The question: which of 13 crystals that contain arsenic has a longitudinal speed of sound of 6.90 km/s, within 0.10 km/s? The longitudinal speed of sound is calculated with PET-OMat-S in UPET, one candidate at a time. Previous calculations already give one property for each candidate. That property is the volume per atom. The table shows it.

```
candidate           volume per atom (Å³)
Fe4SbAs3S4 (P1)                   15.045
In4Sb2AsP (Pmm2)                  32.115
Al3GaSb2As2 (Amm2)                26.793
GaIn2SbAs2 (I-4m2)                29.791
In5As3P2 (Imm2)                   28.327
MgAg2HgAs2S6 (P1)                 23.149
Li2TaAsO6 (R-3)                    9.887
MgSiSbAs (P-4)                    27.196
CuGeAsSe (R3m)                    22.610
TaNb5As6 (Amm2)                   17.799
Zn2GeSnAs4 (I-4)                  24.936
GaInAsN (P3m1)                    19.526
Al2In4As5P (P1)                   26.841
```

For crystals that contain arsenic, volume per atom and longitudinal speed of sound tend to move in opposite directions. A larger volume per atom mostly means a lower longitudinal speed of sound. This trend steers the search.

We calculate GaInAsN first. Its longitudinal speed of sound is 4.68 km/s. The last result is too low. So the next candidate has a smaller volume per atom: Li2TaAsO6, at 9.887 Å³. It gives 7.11 km/s. Above the target, so we move to a larger volume per atom. Fe4SbAs3S4 (15.045 Å³) yields 6.67 km/s. The search ends here without a match. From the results so far and the rule that guided the search, the wanted crystal should have a volume per atom between 9.887 Å³ and 15.045 Å³. None of the untried candidates has a volume per atom in that range. The closest result was that of Li2TaAsO6, at 7.11 km/s.